For CdBr2 (R-3m), find the number of layers at which the minimum direct gap comes to 2.60 eV within 0.02 eV. Each run is a calculation with LDA in Quantum ESPRESSO 7.5. All structures come from an earlier relaxation with r2SCAN+D3(BJ), a different method. Only the following settings are available: 1, 2, 3 and 5 layers.

To begin, 3 layers is tried, giving 2.69 eV.

One run cannot tell which way lowers the value, so the next is at 5 layers. It gives 2.60 eV.

Here the result meets the target of 2.60 eV within the tolerance, and the search is finished.